Among 14 crystals of space group P4/mmm, I look for one with an elastic constant C12 of 63.3 GPa, allowing 5.0 GPa either way. Each candidate is calculated separately with PET-MAD-S 1.6 in UPET 0.3.1. For each candidate, the volume per atom is known from earlier calculations and is given here.

| candidate | volume per atom (Å³) |
|---|---|
| Cs2LiLaCl6 | 31.50 |
| NaSnHBr2 | 27.21 |
| RbWAs2F | 21.44 |
| Ge2SeS | 21.20 |
| NaCuICl | 23.95 |
| RbNaF2 | 18.59 |
| TaNbRu6 | 14.56 |
| SnPbTeS | 29.88 |
| TiInRu2 | 15.53 |
| TaAlRu2 | 14.64 |
| Sc2AlGaP4 | 18.14 |
| TaWGe4 | 15.50 |
| CsCd4AsN2 | 22.37 |
| HfGeN2 | 11.62 |

Among crystals of space group P4/mmm, a larger volume per atom mostly goes with a lower elastic constant C12, as earlier results show. This tells me which candidate to try. My first calculation is for SnPbTeS, and it gives 51.6 GPa. Too low, so the next candidate should have a smaller volume per atom. I pick NaSnHBr2, with 27.21 Å³, which gives 19.9 GPa. Contrary to the rule of thumb, NaSnHBr2 takes the value further from the target. Evidently the volume per atom does not decide everything, and I continue. To bring the value up, I go to a crystal with a smaller volume per atom: CsCd4AsN2 (22.37 Å³). It gives 24.6 GPa. The result lies below the target. Next I take RbNaF2, with a smaller volume per atom of 18.59 Å³, and obtain 32.9 GPa. Since the value is too low, I choose a crystal with a smaller volume per atom, namely TiInRu2 at 15.53 Å³. Its result is 89.7 GPa. The linear estimate from the last two results is a volume per atom of about 16.95 Å³. Among the remaining crystals, Sc2AlGaP4 with 18.14 Å³ is nearest, and its result is 59.9 GPa. With this crystal I have found the one with 63.3 GPa, after six runs in all.